Locating the biaxial strain in its plane at which BiSbTe3 (single layer) attains a given electron affinity

Using GPAW with PBEsol, we determine the biaxial strain in its plane at which the electron affinity of BiSbTe3 (single layer) comes to 4.491 eV, allowing a tolerance of 0.020 eV. Runs are limited to 0, +0.8, +1.6 and +2.4 %, and no intermediate settings are available.

At 0 %, the starting point, the result is 4.358 eV. A value that is too low at the outermost setting leaves only one direction for the search. The next run therefore used +1.6 %, and the value obtained was 4.609 eV. Drawing a straight line through the two most recent points gives about +0.85 % for the target. The closest setting we can use is +0.8 %, and it yields 4.486 eV. With this, the target of 4.491 eV is met within the tolerance, and the search stops here.

A summary of these runs, in the order in which they were performed, is given in the following table.

| strain (%) | electron affinity (eV) |
|---|---|
| 0 | 4.358 |
| 1.6 | 4.609 |
| 0.8 | 4.486 |